We calculate the density of CrSi2 (P6_422) with LDA in GPAW at several values of the strain along [0001] under uniaxial stress until it equals 5.249 g/cm³ within 0.007 g/cm³. Only the settings -2.4, -1.2, 0, +1.2 and +2.4 % are available for runs.

At −2.4 %: 5.318 g/cm³. So far the value is too high, and stretching a crystal usually lowers its density. This points to 0 %, giving 5.250 g/cm³. This lies within the tolerance. Done after two runs.